Our goal is a crystal with a minimum direct gap of 1.471 eV, within 0.050 eV, among 12 crystals that contain arsenic. With WC in SIESTA, we calculate one candidate at a time until we find one. The structures entering these calculations come from an earlier relaxation with PBEsol. To guide the choice, the table below lists the mean atomic mass of each candidate, which is already known.

| candidate | mean atomic mass (u) |
|---|---|
| BaCdAsF (P4/nmm) | 86 |
| InSbAsN (R3m) | 81 |
| Tl3AsSe3 (R3m) | 132 |
| Ca4As2O (I4/mmm) | 47 |
| AlGa7As8 (P3m1) | 70 |
| AlGa2AsP2 (P3m1) | 51 |
| Ga3AlAs4 (P3m1) | 67 |
| SrGa2As2 (P2_1/c) | 75 |
| LaAs3O8 (Cm) | 41 |
| AlGa2Sb2As (Imm2) | 81 |
| Al2Ga2SbAs3 (Fmm2) | 67 |
| NaSrAs (P-62m) | 62 |

Since earlier results for crystals that contain arsenic show that those with a higher mean atomic mass mostly have a smaller minimum direct gap, we let the mean atomic mass guide our choice.

We begin the search with BaCdAsF, obtaining a minimum direct gap of 1.020 eV. Too low. A crystal with a lower mean atomic mass should bring us closer, so we try Ga3AlAs4 with 67 u, which gives 0.604 eV. The result for Ga3AlAs4 moved away from the target, against the rule of thumb, so the mean atomic mass is not all that counts. We continue the search. Since we are below the target, the next candidate should have a lower mean atomic mass. We choose Ca4As2O, whose mean atomic mass is 47 u, and get 1.437 eV. That makes this crystal the one sought, and no further candidates need to be checked.